Which of 13 crystals that contain lanthanum has a volume per atom of 12.528 Å³, within 0.400 Å³? The volume per atom is calculated for one candidate at a time with SevenNet-0 in SevenNet 0.13.0. The mean atomic mass is known for all candidates and is given below.

| candidate | structure | mean atomic mass (u) |
|---|---|---|
| LaHfFe4Si4 | C2/m | 65.3 |
| LaMnCrIr2As12 | P-1 | 90.0 |
| NaLaSn2O6 | Amm2 | 49.5 |
| Ca2LaRuO6 | C2/m | 41.6 |
| La2TeO2 | I4/mmm | 87.5 |
| La2AlRuO6 | P4/mmm | 50.2 |
| RbLaTiNbO6 | F-43m | 46.1 |
| La2AlNiO6 | P4/mmm | 45.9 |
| LaSc2AlO6 | P-3m1 | 35.2 |
| NaCa2LaTi4O12 | P-42m | 31.3 |
| La2TiPbO6 | R-3 | 62.9 |
| La4SiO8 | C2/m | 54.7 |
| LaPt2Si | R-3m | 139.3 |

The choice is guided by earlier results for crystals that contain lanthanum. In these, the crystals with a higher mean atomic mass mostly also have a larger volume per atom.

Starting with Ca2LaRuO6, we obtain 14.215 Å³. This is too high, so the next candidate should have a lower mean atomic mass. We take NaCa2LaTi4O12, whose mean atomic mass is 31.3 u. It gives 11.659 Å³. Linear estimate from the last two results: mean atomic mass about 34.8 u. The nearest remaining candidate, LaSc2AlO6 at 35.2 u, gives 13.341 Å³. The search ends here without a match. From the results so far and the rule that guided the search, the wanted crystal should have a mean atomic mass between 31.3 u and 35.2 u. None of the untried candidates falls in that range. The closest result was that of LaSc2AlO6, at 13.341 Å³.